This search determined the share of Ti replaced by Al at which the density of states near the Fermi level of Ti (hcp) equalled 0.987 states/eV per atom within 0.030 states/eV per atom, using PBEsol in GPAW 26.7.0. Before these calculations, all structures had been relaxed using PBE. At no setting other than 0, 16.7, 50, 83.3 and 100 % was a run possible.

The first run, at 83.3 %, gave 0.857 states/eV per atom. The result was too low, and by itself it could not show the direction to take. A run at 50 % followed and gave 0.930 states/eV per atom. A straight line through the last two runs reached the target at about 24 %. The nearest available setting, 16.7 %, gave 1.082 states/eV per atom. The search ended without a matching setting. Between 16.7 % and 50 %, which were adjacent, the results bracketed 0.987 states/eV per atom without either lying within the tolerance. The nearest value, 0.930 states/eV per atom, belonged to 50 %. A straight line through both results crossed 0.987 states/eV per atom near 38 %.